The pressure at which the volume per atom of AlMoN2 (P-3m1) reaches 9.240 Å³, within 0.009 Å³, is sought. It is determined by calculations with PBE in VASP. Runs are limited to the following settings: 0, 1.5, 3 and 6 GPa.

The initial run is carried out at 0 GPa and gives 9.332 Å³. The current value being too high, the next setting is taken on the side indicated by the fact that pressure lowers the volume per atom. At 3 GPa, 9.238 Å³ is found.

Agreement with the target within the tolerance is reached, and the search is closed, two runs having been made. Interpolation between the calculated points places exactly 9.240 Å³ at roughly 2.94 GPa.